## Locating the share of Al replaced by In that yields a desired formation energy for Al3GaO6 (Cm)

This section locates the share of Al replaced by In at which the calculated formation energy of Al3GaO6 (Cm) equals -2.398 eV/atom, within 0.060 eV/atom. All runs use MACE-MPA-0 in MACE 0.3.16. Only the settings 0, 33.3, 66.7 and 100 % are admissible for the calculations.

The search begins at 0 %, with a result of -2.872 eV/atom. The opening run at the edge of the range produced a value that is too low. With one side excluded, the search continues at 33.3 %, which yields -2.413 eV/atom. The result is close enough to the target of -2.398 eV/atom, so no further runs are needed.